## Debye temperature of crystals that contain gallium: screening for a target value

Task: among 13 crystals that contain gallium, find one with a Debye temperature of 185.9 K ± 20.0 K. Candidates are calculated one by one with PBE in VASP.

Values of volume per atom for the candidates are known from earlier calculations and are given in the following table.

\begin{tabular}{lrr}
\hline
candidate & structure & volume per atom (Å³) \\
\hline
Al2GaB2N5 & R3m & 9.0 \\
Ga3AsP2 & P3m1 & 21.8 \\
Ga3As2P & P3m1 & 22.8 \\
GaIn2Sb3 & P3m1 & 34.4 \\
AlGa2InO6 & Cm & 11.6 \\
Ba2TaGaO6 & P4/mmm & 13.7 \\
Ga3AlAs4 & P3m1 & 23.7 \\
GaAlAs2 & R3m & 23.7 \\
AlGa2P2N & Cm & 17.3 \\
Sc3GaC & Pm-3m & 18.0 \\
Al2GaSb2As & P3m1 & 27.9 \\
Cs2KGaF6 & Fm-3m & 19.2 \\
VGaO4 & Cmmm & 10.3 \\
\hline
\end{tabular}

For crystals that contain gallium, a larger volume per atom has mostly been found together with a lower Debye temperature in earlier results. The next candidate was selected on this basis. The first candidate is Ga3AsP2. Its Debye temperature comes out as 387.5 K. Since the result is too high, Al2GaSb2As follows, its volume per atom being larger at 27.9 Å³. It gives 293.7 K. To bring the value down, GaIn2Sb3 is calculated (volume per atom 34.4 Å³, larger): 198.7 K. With this result the search ends, since this crystal is the one being looked for.